Search among crystals with the cubic perovskite structure for a target Young's modulus

Which of 12 crystals with the cubic perovskite structure has a Young's modulus of 33.0 GPa, within 8.0 GPa? The Young's modulus is calculated with PBEsol in VASP 6.6.1, one candidate at a time.

For each candidate, the volume per atom is known from earlier calculations:

| candidate | volume per atom (Å³) |
|---|---|
| NaCdF3 | 16.66 |
| RbMnH3 | 12.64 |
| CsGeI3 | 40.44 |
| SrGeO3 | 11.04 |
| ScInO3 | 12.91 |
| NaMnH3 | 10.08 |
| CsZnCl3 | 24.37 |
| TiSnO3 | 11.88 |
| NbPbO3 | 13.16 |
| HfSnO3 | 13.73 |
| ZrSnO3 | 14.09 |
| CsSbO3 | 14.15 |

In earlier results for crystals with the cubic perovskite structure, those whose volume per atom is larger mostly have a lower Young's modulus. The selection follows this rule, restricted to crystals with the cubic perovskite structure.

First candidate: ScInO3, giving 110.6 GPa. Above target, so a larger volume per atom is needed. NaCdF3, at 16.66 Å³, gives 50.8 GPa. The next candidate, CsZnCl3, has a larger volume per atom of 24.37 Å³ and gives 56.3 GPa. Contrary to the rule of thumb, CsZnCl3 moves the result away from the target, which shows that the volume per atom is not the only factor. The search continues. The next candidate, CsGeI3, has a larger volume per atom of 40.44 Å³ and gives 31.9 GPa. The search stops here, since this crystal meets the target. Total: four runs.